### Searching films with (110) faces that contain oxygen for a chosen band gap

Which of 10 films with (110) faces that contain oxygen had a band gap of 2.534 eV, within 0.100 eV? The band gap was calculated for one candidate at a time with PBEsol in SIESTA 5.4.2.

Earlier calculations had already given the mean nearest-neighbour distance of each candidate, as listed below.

| candidate | crystal structure | film | mean nearest-neighbour distance (Å) |
|---|---|---|---|
| CdO(110) | rock salt | 9.9 Å | 2.283 |
| MnO(110) | – | 9 Å, Mn at the surface | 2.104 |
| MgZnO2(110) | P4/mmm | 12.6 Å | 2.116 |
| Si4SeO7(110) | – | 12 Å, Se at the surface | 1.673 |
| Mn2CdO3(110) | – | 9 Å, Cd at the surface | 2.086 |
| RuO2(110) | I4_1/amd | 5.4 Å | 1.883 |
| SiO2(110) | – | 12 Å, O at the surface | 1.616 |
| BiVO4(110) | I4_1/amd | 7.7 Å | 1.827 |
| ZnO(110) | zinc blende | 4.8 Å | 1.901 |
| Mn2CoO3(110) | – | 9 Å, Co at the surface | 2.028 |

Earlier results for films with (110) faces that contain oxygen showed that those with a larger mean nearest-neighbour distance mostly had a smaller band gap, and this guided the choice.

The first candidate was MgZnO2(110), with a band gap of 1.513 eV. That was too low, so the next candidate had a smaller mean nearest-neighbour distance: ZnO(110), with 1.901 Å. It gave 1.775 eV. The result fell short, so a crystal with a smaller mean nearest-neighbour distance came next. BiVO4(110), at 1.827 Å, gave 2.251 eV. Too low, and the search moved to a smaller mean nearest-neighbour distance, choosing Si4SeO7(110) (1.673 Å), which gave 2.575 eV. The match was close enough to 2.534 eV, and the search among the crystals ended with this one.